The aim is to find the biaxial strain in the (010) plane at which the strain normal to the plane of TaNbIn2O8 (P2) reaches 2.511 %, within 0.300 %. This is determined from PBEsol calculations in VASP 6.6.1. The available settings are limited to -2.4, -1.2, +1.2 and +2.4 %.

At +1.2 %, the first calculation gives -1.230 %. The value so far is too low. Since a crystal that is stretched in a plane usually gets thinner across it, the next setting is -1.2 %, which gives 1.304 %. A linear estimate based on the last two runs gives roughly -2.3 %. The next run uses -2.4 %, nearest to that, and yields 2.692 %. This meets the target within the tolerance. The search ends after three runs.